The question here is which of 13 crystals that contain sodium has a minimum direct gap of 3.18 eV, within 0.10 eV. The minimum direct gap is calculated with LDA in Quantum ESPRESSO 7.5, one candidate at a time. Before these calculations, all structures were relaxed with PBEsol. The following table gives the known mean atomic mass for every candidate.

| candidate | structure | mean atomic mass (u) |
|---|---|---|
| NaAsTeSe | P3m1 | 76.1 |
| Na2TeBr3Cl3 | R3m | 57.7 |
| K2NaScF6 | Fm-3m | 26.0 |
| NaLi2CuO2 | I4mm | 22.1 |
| Na2AlGaO4 | C2/m | 25.8 |
| K2Na2I2O | I4/mmm | 56.3 |
| NaSrP | P-62m | 47.2 |
| NaNO3 | R-3c | 17.0 |
| NaYSe2 | R-3m | 67.5 |
| K2NaGaCl6 | Fm-3m | 38.4 |
| NaCO2 | P2_1/c | 16.7 |
| Na3AsS3 | R3c | 34.3 |
| Na2GeO3 | Cmc2_1 | 27.8 |

For crystals that contain sodium, a higher mean atomic mass mostly goes with a smaller minimum direct gap, as earlier results show. We use this to choose among the candidates.

A first calculation for K2NaScF6 yields a minimum direct gap of 6.64 eV.

Being above the target, this points to a higher mean atomic mass, so we try NaAsTeSe at 76.1 u. It yields 0.66 eV.

Joining the two most recent results by a straight line, the target should lie at a mean atomic mass of roughly 55.0 u. We therefore try K2Na2I2O (56.3 u) and obtain 1.34 eV.

That falls short, so a crystal with a lower mean atomic mass is next. For Na2GeO3, with a mean atomic mass of 27.8 u, we find 3.24 eV.

That settles the search: this crystal is the one that was looked for.